The question is which share of S replaced by Se gives LuS (rock salt) a lattice parameter a of 5.5136 Å, within a tolerance of 0.0100 Å. Each step is a calculation with PBE, carried out in the unnamed plane-wave code. Runs are available at 0, 25, 50, 75 and 100 % and at no other settings.

The search begins at 0 %, where the result is 5.3837 Å.

The search began at the edge of the range, where the result turned out too low. That narrowed the options to settings on one side only, and the following run, with 50 %, gives 5.5164 Å.

This result is close enough to the target of 5.5136 Å, and the search stops.